We want the pressure at which the volume per atom of HfSiSnO6 (P2) reaches 18.7 Å³, within 0.1 Å³. PBEsol calculations in the unnamed plane-wave code answer this. We restrict the search to the settings we can compute, which are 0, 1.5, 3 and 4.5 GPa.

We begin with 1.5 GPa. This gives 19.6 Å³. Here pressure lowers the volume per atom. Our result is too high, so 3 GPa is the sensible next step. It yields 19.2 Å³. A straight line through the last two runs reaches the target at about 4.9 GPa. The nearest available setting is 4.5 GPa. It gives 18.7 Å³. The result is within the tolerance, so no further run is needed.